Task: find the biaxial strain in the (0001) plane at which the volume per atom of LiAlO2 (R-3m) reaches 8.028 Å³, within 0.030 Å³. Calculations use SevenNet-l3i5 in SevenNet. Runs are possible at -2.4, -1.2, 0, +1.2 and +2.4 % only.

At -1.2 %, the first calculation gives 8.133 Å³. Current result: too high. From physics, stretching a crystal usually gives it more volume. So the search moves to -2.4 %. Result: 7.965 Å³. The target 8.028 Å³ sits between the results for -2.4 % and -1.2 %. These settings are neighbours, and no setting lies between them. Neither result is within the tolerance. Best result: 7.965 Å³, from -2.4 %. Estimated crossing point on a straight line: about -1.9 %.